Calculations with r2SCAN, run in VASP 6.6.1, are used to find the share of Nb replaced by Ti at which ZrNb3B8 (P6/mmm) has a lattice parameter a of 6.1318 Å to within 0.0050 Å. Calculations are restricted to 0, 33.3, 66.7 and 100 %, with no values in between.

At 66.7 %, the first result is 6.1706 Å. This is too high, and one run does not show which way to move, so a second run is made at 33.3 %. It gives 6.2055 Å. Reversing direction, the next run at 100 % returns 6.1314 Å. This is within the tolerance, so the search ends. By interpolation between the runs, the setting for exactly 6.1318 Å is about 99.7 %.